Locating a prescribed bulk modulus among crystals of space group R3m

We seek, among 9 crystals of space group R3m, one whose bulk modulus is 26.6 GPa within 3.0 GPa, calculating the bulk modulus of one candidate at a time with MACE-MPA-0+D3(BJ) in MACE. The table lists the volume per atom of each candidate as obtained in earlier calculations.

<table>
<tr><th>candidate</th><th>volume per atom (Å³)</th></tr>
<tr><td>Mg2Zn5O7</td><td>12.1</td></tr>
<tr><td>GaTlTeSe</td><td>29.9</td></tr>
<tr><td>GaIn4As5</td><td>27.6</td></tr>
<tr><td>ZnBe3Te3S</td><td>21.4</td></tr>
<tr><td>Al2SbAs</td><td>25.5</td></tr>
<tr><td>ScInCdO4</td><td>13.9</td></tr>
<tr><td>CuSiSbS</td><td>21.3</td></tr>
<tr><td>In5SbAs4</td><td>29.9</td></tr>
<tr><td>MgCdSeS</td><td>25.7</td></tr>
</table>

Among crystals of space group R3m, a larger volume per atom has mostly gone with a lower bulk modulus in earlier results. The choice of candidate follows this trend.

1. First candidate: CuSiSbS, with a bulk modulus of 62.9 GPa.
2. Above the target, so the choice moves to a larger volume per atom. GaIn4As5 (27.6 Å³) gives 57.7 GPa.
3. Too high, so a crystal with a larger volume per atom is next: GaTlTeSe, with volume per atom 29.9 Å³. It gives 27.6 GPa.

This crystal is the one sought, and the search ends.